Crystals of space group Pm screened by effective hole mass

This search looked for a crystal among 12 crystals of space group Pm whose effective hole mass came to 0.332 mₑ within 0.060 mₑ, calculating each candidate in turn with PBE in VASP 6.6.1.

The following table gives the minimum direct gap of the candidates, as found in earlier calculations.

```
candidate    minimum direct gap (eV)
Sc3AlN4                        1.677
Al3GaO6                        3.148
TiSiC2                         1.286
Pb2TeS                         0.616
Al3InN4                        2.001
AlGa5As5P                      0.547
Ba2SrTi3O9                     2.779
Al3Ga3In2N8                    0.999
ZrSi2GeO8                      1.548
Al2In4AsP5                     0.795
Y2AlGaIn2N6                    1.369
ZnCdSeS                        0.829
```

Since earlier results for crystals of space group Pm had mostly paired a larger minimum direct gap with a larger effective hole mass, this relation was used to pick the next candidate.

The first candidate was Ba2SrTi3O9, with an effective hole mass of 1.443 mₑ.

This was too high, so a crystal with a smaller minimum direct gap came next: ZrSi2GeO8, with 1.548 eV. It gave 1.750 mₑ.

The result for ZrSi2GeO8 moved away from the target, against the rule of thumb, so the minimum direct gap was not all that counted. The search went on. A result that high called for a smaller minimum direct gap. The next candidate, AlGa5As5P, with a minimum direct gap of 0.547 eV, gave 0.092 mₑ.

The linear estimate from the last two results pointed to a minimum direct gap of about 0.692 eV, and Pb2TeS, whose minimum direct gap was 0.616 eV, came closest of the remaining crystals. It gave 0.174 mₑ.

The value lay below the target. Al2In4AsP5, with a larger minimum direct gap of 0.795 eV, was calculated next and gave 0.371 mₑ.

With this result, the crystal that had been sought was found after five runs.